I want to find the share of Zn replaced by Ga at which ZnS (wurtzite) has a lattice parameter c of 6.312 Å, to within 0.001 Å. The runs use PET-OMat-S in UPET 0.3.1. The setup allows runs at 0, 5.56, 12.5 and 25 %, with no settings in between or beyond these.

Starting at 25 %, the calculation gives 6.605 Å. The starting point was the extreme setting, and the value it produced was too high. Because no setting lies further out, the remaining candidates are all on one side. Running 12.5 % gives 6.361 Å. The direction was right, the step too short. At 5.56 % the value is 6.312 Å. The target of 6.312 Å is now met within the tolerance, so the search ends after three runs.